Goal: an ionisation energy of 4.8 eV, within 0.1 eV. Candidates: 11 films that contain antimony. Method: r2SCAN in VASP 6.6.1, one candidate per run. The structures used here come from an earlier relaxation with PBEsol. Each candidate's band gap has been calculated before. The values are listed below.

| candidate | crystal structure | film | band gap (eV) |
|---|---|---|---|
| Ga4InSbAs4(11-20) | R3m | 4.1 Å | 1.676 |
| Al4SbAs2P(11-20) | R3m | 8.1 Å | 1.149 |
| Ir2SbAsS2(001) | P2_1 | 17.7 Å | 0.613 |
| Si15Sb2N18(0001) | – | 7 Å, Sb at the surface | 1.772 |
| Al6SbAsP4(100) | – | 8 Å, Sb at the surface | 1.484 |
| InSb(10-10) | wurtzite | 8.0 Å | 0.925 |
| In3Sb2P(010) | Imm2 | 20.1 Å | 0.555 |
| In3SbPN(11-20) | P3m1 | 4.0 Å | 1.668 |
| Li6SbAs(10-10) | R-3m | 6.5 Å | 0.804 |
| Mg4Sb2O(001) | I4/mmm | 21.6 Å | 0.147 |
| SrCuSb(11-20) | P6_3/mmc | 6.7 Å | 0.581 |

For films that contain antimony, a larger band gap mostly means a higher ionisation energy. We use this to choose the next candidate.

We start with Al4SbAs2P(11-20). The result is 5.4 eV.

This is too high. So the next crystal should have a smaller band gap. We take Ir2SbAsS2(001), with band gap 0.613 eV. It gives 5.1 eV.

The result is above the target. Next: a crystal with a smaller band gap, namely In3Sb2P(010) (0.555 eV). Result: 4.8 eV.

So this is the crystal we were looking for.